The aim was to find, among 10 crystals that contain tantalum, one whose formation energy is -0.48 eV/atom to within 0.06 eV/atom. I used PBEsol in Quantum ESPRESSO 7.5 and calculated one candidate at a time. Values of the mean nearest-neighbour distance from earlier calculations are available for all candidates. They are listed here.

```
candidate  structure  mean nearest-neighbour distance (Å)
LiTa2AgO6        R32                               2.0257
TaNb2N5       Cmc2_1                               1.9907
TaPb2BiO6     P4/mmm                               2.2198
Ta3Cu4        I4/mmm                               2.5825
Ta3W5           Pmmm                               2.7498
TaVWN3          Amm2                               2.1364
Ta2Cu3Ag        P3m1                               2.6601
TaAlCoCu        Pmm2                               2.4300
TaMo        I4_1/amd                               2.7661
TaWSi4          Cmmm                               2.6403
```

I relied on a trend seen in earlier results for crystals that contain tantalum: where the mean nearest-neighbour distance is larger, the formation energy is mostly higher as well.

I started with TaMo, which gives -0.09 eV/atom.

That is too high, so I turned next to a crystal with a smaller mean nearest-neighbour distance: TaWSi4, whose mean nearest-neighbour distance is 2.6403 Å. It gives -0.48 eV/atom.

So this is the crystal that the search was meant to find, reached after two runs.